For B3AsP2 (Pmm2), the lattice parameter c should be 4.5539 Å, within 0.0070 Å. Which pressure gives this? PET-OMat-S calculations in UPET are used to find out. Runs are possible only at 0, 4, 8 and 16 GPa.

The calculation at 0 GPa comes first. It gives 4.6321 Å.

The current value is too high. Physics tells us that pressure usually shortens the lattice parameters. This points to 8 GPa, which gives 4.5530 Å.

This is within the tolerance of the target value. We stop here after two runs.